Here we look for a crystal among 9 crystals that contain fluorine with a volume per atom of 16.87 Å³, within 0.10 Å³, calculating the volume per atom with PET-OMat-S in UPET candidate by candidate.

The mean atomic mass of each candidate is already known and listed below.

```
candidate           structure  mean atomic mass (u)
BaCoF6                   R-3m                 38.78
CsBiF6                    R-3                 56.98
MnZnF6                  Fm-3m                 29.29
RbCuF3       cubic perovskite                 41.20
Cs4MnNi3F12              R-3m                 49.53
Li3VF6                    R-3                 18.57
MgF2                 P6_3/mmc                 20.77
CaFePF                 P4/nmm                 36.47
Ga2FeF9                 P-3m1                 30.52
```

Among crystals that contain fluorine, a higher mean atomic mass has mostly gone with a larger volume per atom in earlier results. That is a useful guide for picking the next candidate.

First up is BaCoF6, with a result of 14.28 Å³.

To bring the value up, a crystal with a higher mean atomic mass is needed. Cs4MnNi3F12, with a mean atomic mass of 49.53 u, gives 16.89 Å³.

This is the crystal that was being looked for, so the search ends here.